Finding the share of As replaced by P that gives Al2B2SbAs3 (Cm) a chosen volume per atom

Our question concerns Al2B2SbAs3 (Cm): which share of As replaced by P yields a volume per atom of 17.783 Å³ within 0.100 Å³? We proceed by running PBEsol calculations in VASP 6.6.1. Calculations are available only at 0, 16.7, 66.7, 83.3 and 100 %, so the answer has to be one of these settings.

A first calculation at 83.3 % yields 17.373 Å³. Too low so far. Since one run alone does not show which way to go, a second one follows at 16.7 %, yielding 18.682 Å³.

Drawing a straight line through the last two results, we expect the target near 62 %. We therefore run at 66.7 %, the closest available setting, and obtain 17.730 Å³. Since this is within the tolerance of the target value, the search is complete after three runs.